Problem: which of 16 crystals that contain iron has a transverse speed of sound of 2.411 km/s, within 0.040 km/s? We calculate the transverse speed of sound one candidate at a time, with EAM in LAMMPS. We already know the volume per atom for every candidate from earlier calculations. They are collected in the following table.

| candidate | volume per atom (Å³) |
|---|---|
| Fe8Ni3Pt (P-3m1) | 11.672 |
| TaFe (CsCl type) | 13.844 |
| FeCoNiCu (Pmn2_1) | 11.419 |
| FeCoPd (I4mm) | 12.620 |
| Fe2PdPt (Pmm2) | 12.895 |
| FeNiPt (Imm2) | 11.929 |
| Fe6AgPt (P4/mmm) | 12.768 |
| TaFe2W (Heusler) | 13.683 |
| Fe2Co2NiPt (Amm2) | 11.508 |
| Fe6CoPt (Amm2) | 11.496 |
| FePd5 (Cm) | 14.326 |
| FePd (R-3m) | 13.280 |
| Fe2Co2Pt (R3m) | 12.014 |
| FeCoNi (Pmc2_1) | 11.191 |
| Fe2Co2Ni (Imm2) | 11.279 |
| FeCoNi2 (P4/mmm) | 11.148 |

Earlier results for crystals that contain iron show a trend. Those with a larger volume per atom mostly have a lower transverse speed of sound. We use this to guide the choice. The first candidate is FeCoNi2. Its transverse speed of sound comes out as 2.712 km/s. That value is too high. A larger volume per atom should help, so we try Fe2Co2Pt (12.014 Å³). The result is 1.955 km/s. A linear estimate from the last two results suggests a volume per atom of about 11.492 Å³. Among those left, Fe6CoPt is nearest, at 11.496 Å³. Its result is 2.829 km/s. A straight line through the last two results puts the target at a volume per atom of about 11.744 Å³. Of the remaining crystals, Fe8Ni3Pt comes nearest, with 11.672 Å³. It gives 2.013 km/s. We are below the target. We therefore move to a smaller volume per atom. The candidate Fe2Co2NiPt has 11.508 Å³ and gives 2.401 km/s. This lies within the tolerance. The search therefore stops at this crystal.